Screening crystals of space group Cm by their band gap

Which of 16 crystals of space group Cm has a band gap of 1.197 eV, within 0.020 eV? To find out, the band gap is calculated for one candidate at a time with HSE06@PBE in GPAW. The structures used here were not relaxed with the same method but had been relaxed beforehand with r2SCAN+D3(BJ).

For each candidate, the mean atomic mass is known in advance, as shown in the following table.

| candidate | mean atomic mass (u) |
|---|---|
| GaIn5Se4S2 | 85.32 |
| Bi3SbTe5S | 141.88 |
| WMoSe2S2 | 83.64 |
| Be2Br3Cl | 48.86 |
| Mo4SeS7 | 57.27 |
| W4TeSe6S | 114.07 |
| Ga2In2Se3S | 79.76 |
| Mo4Se5S3 | 72.90 |
| BiSb3S6 | 76.66 |
| W2MoSe2S4 | 83.31 |
| Ga6TeSe5 | 78.40 |
| WMoTe4 | 131.70 |
| Sn3Se5S | 87.01 |
| W2MoS6 | 72.89 |
| Mo4Se3S5 | 65.08 |
| GaIn3Se3S | 85.39 |

Earlier results for crystals of space group Cm show that those with a higher mean atomic mass mostly have a smaller band gap. This trend guides the choice of which candidate to try next.

For the first candidate, Ga6TeSe5, the band gap is found to be 1.522 eV.

Being above the target, the result points toward a higher mean atomic mass, so we calculate WMoSe2S2 (83.64 u) and find 1.333 eV.

Since the value lies above the target, we turn to a crystal with a higher mean atomic mass, namely GaIn3Se3S with 85.39 u, and obtain 1.183 eV.

Because this result meets the target of 1.197 eV within the tolerance, this crystal is the one the search was after.